Finding the biaxial strain in the (010) plane that gives Nb3WO8 (Cmmm) the wanted mean nearest-neighbour distance

At what biaxial strain in the (010) plane does the mean nearest-neighbour distance of Nb3WO8 (Cmmm) come to 2.003 Å, within 0.002 Å? This is settled by calculations with VASP 6.6.1 using r2SCAN. Only the settings -2, -1, 0, +1 and +2 % are accessible to the calculations, which restricts the comparison to these points.

The first run, at +1 %, gives 2.009 Å.

The result so far was too high, and since stretching a crystal usually moves its atoms apart, the next run used 0 %, which gave 1.999 Å.

The search thus closed without success. Between the adjacent settings 0 % and +1 % the result passes through the target of 2.003 Å, yet neither of them lies within the tolerance. The nearer is 0 %, which gives 1.999 Å, and linear interpolation between the two results points to a setting of about +0.4 %.